The search covered 14 crystals that contain calcium, and the aim was a minimum direct gap of 5.579 eV, within 0.200 eV. The minimum direct gap was obtained for each candidate in turn with G0W0@PBE in ABINIT 10.8.3. Relaxation of the crystal structures had been carried out earlier, with PBE.

Before the search, the mean atomic mass of every candidate was available. These values are listed in the table that follows.

| candidate | mean atomic mass (u) |
|---|---|
| CaMg2Bi2 (P-3m1) | 101.33 |
| Sr2CaO3 (P-3m1) | 43.89 |
| CaF2 (Pmc2_1) | 26.02 |
| CaTe (rock salt) | 83.84 |
| K2Ca2BiAs (P4mm) | 73.71 |
| CaZrO3 (cubic perovskite) | 35.86 |
| Ca3SbAs (Pmm2) | 63.38 |
| CaMgAsBr (Pmm2) | 54.80 |
| CaS (rock salt) | 36.07 |
| CaZnCdS3 (P3m1) | 52.34 |
| CaSnO3 (cubic perovskite) | 41.36 |
| CaZn2N2 (P-3m1) | 39.77 |
| K2Ca2AsP (P4mm) | 44.04 |
| CaTiO3 (Amm2) | 27.19 |

For crystals that contain calcium, earlier work had found that the minimum direct gap tended to be smaller when the mean atomic mass was higher. This served as a guide in choosing candidates.

The search began with CaMgAsBr, which gave 2.181 eV.

As the value was below the target, CaF2 was calculated next, having a lower mean atomic mass, 26.02 u. It gave 10.419 eV.

A straight line through the two most recent results met the target at a mean atomic mass of about 42.93 u. Since Sr2CaO3 came nearest with 43.89 u, it was taken next and gave 5.447 eV.

This result met the target of 5.579 eV within the tolerance, so the crystal sought had been identified after three runs.